Calculations with r2SCAN in the unnamed code are made for one candidate at a time to find which of 11 crystals that contain phosphorus has an electronic permittivity of 8.84 to within 0.20. The band gap of each candidate is known from earlier calculations and is listed below.

```
candidate   structure  band gap (eV)
Zn2SiGeP4         I-4            1.4
B2AsP              Cm            1.2
CdSiP2          I-42d            1.6
AgPN2           I-42d            2.4
Al5GaAs3P3       P3m1            1.7
Ba3P2O8          R-3m            5.9
Al2Ga4P3N3       C222            1.4
Be2SiSnP4         I-4            1.2
AlGaIn2P4          Cm            1.7
AlGa2AsP2      C222_1            1.8
KMgP           P4/nmm            2.3
```

Guiding rule, from earlier results for crystals that contain phosphorus: the band gap and the electronic permittivity mostly move in opposite directions, so a larger band gap points to a lower electronic permittivity.

First candidate: Al2Ga4P3N3. Calculated electronic permittivity: 7.82.

Too low. Moving to a smaller band gap, B2AsP (1.2 eV) is calculated and yields 8.95.

That matches the target of 8.84, so this crystal is the one sought. The search is complete after two runs.